Locating the biaxial strain in the (0001) plane at which Al2SeS (P-6m2) attains a given band gap

This section reports on a search for the biaxial strain in the (0001) plane at which Al2SeS (P-6m2) attains a band gap of 1.079 eV, with a tolerance of 0.010 eV. All runs use PBE+D3(BJ) in GPAW. It should be noted that results can be obtained only at 0, +1.5, +3 and +4.5 %.

The initial run was made at 0 % and produced 1.254 eV. The first run used the setting at one end of the range, and its value came out too high. That leaves only the settings on one side, so +1.5 % is tried next. It gives 1.163 eV. On a straight-line estimate through the last two results, the target lies at about +2.9 %. The next run was therefore made at +3 %, the nearest possible setting, and gave 1.078 eV. The tolerance is met, and the search is accordingly closed.